**Finding the pressure that gives SeS (P2) the wanted density**

Using VASP with PBE+D3(BJ), we search for the pressure at which the density of SeS (P2) comes to 4.36 g/cm³ within 0.04 g/cm³. Runs are only possible at the following settings: 0, 1.5, 3 and 4.5 GPa.

At 0 GPa, the starting point, the result is 3.82 g/cm³. It is well established that pressure raises the density. With the current value too low, the sensible next choice is 3 GPa, and it yields 4.38 g/cm³. This meets the tolerance, and the search ends here, having taken two runs in total.